Which of 9 crystals that contain cobalt had a formation energy of −1.2024 eV/atom, within 0.0300 eV/atom? To find out, we calculated the formation energy of one candidate at a time, using PBEsol in VASP.

Before starting, we collected the known mean atomic mass of each candidate in a table.

```
candidate,mean atomic mass (u)
TiAl8CoCu2 (P422),37.5
BeCo3O4 (I-42m),31.2
Al8Co3Cu3Pt2 (Pmm2),60.8
MnFeCoNi5 (Pmm2),57.9
Al2CoNi (P4mm),42.9
CoCu2Ag2Rh3 (P1),88.8
AlCo4Ni2Pt (R-3m),71.9
CrCoTe2 (P-3m1),91.5
MnFeCo2 (P2/m),57.2
```

From earlier results we knew that, for crystals that contain cobalt, the formation energy mostly rose with the mean atomic mass. So when we needed a higher formation energy, we looked at candidates with a higher mean atomic mass.

We started with TiAl8CoCu2. Its formation energy was −0.1719 eV/atom. We were above the target. Following the rule of thumb, we tried BeCo3O4, whose mean atomic mass of 31.2 u is lower. The result was −1.1867 eV/atom. That was close enough, and we had found the crystal we were after.